# Finding the biaxial strain in the (001) plane that gives HfO2 (Pnma) a chosen density

Here we search for the biaxial strain in the (001) plane that brings the density of HfO2 (Pnma) to 12.12 g/cm³, to within 0.03 g/cm³. Each trial is a calculation with LDA in SIESTA 5.4.2. Only -2.4, -1.2, 0, +1.2 and +2.4 % are available as settings for the runs, and any answer must be chosen from among them.

Our first calculation, at 0 %, yields 12.30 g/cm³.

Because the current value is too high, we need to push it the other way. Here a basic physical fact helps: stretching a crystal usually lowers its density. Following it, we choose +1.2 % and obtain 12.13 g/cm³. That result is close enough to the target, 12.12 g/cm³, and the search ends after two runs.